The task is to find, among 13 crystals of the NiAs type, one with a lattice parameter a of 3.885 Å within 0.040 Å. Candidates are calculated one by one with MACE-MPA-0 in MACE.

The table lists the known mean atomic mass of every candidate.

```
candidate,mean atomic mass (u)
TaS,107
NbS,62
VS,42
CuSn,91
MnBi,132
MoAs,85
ZnS,49
SiC,20
HgS,116
HfSe,129
MnTe,91
PtSb,158
IrSn,155
```

Among crystals of the NiAs type, a higher mean atomic mass has mostly gone with a larger lattice parameter a in earlier results, and the search uses this as a guide.

The search starts with NbS, which gives 3.292 Å. To raise the result, a crystal with a higher mean atomic mass is taken: HgS (116 u). Its result is 3.910 Å. Its result meets the target of 3.885 Å within the tolerance, and the search among the crystals ends.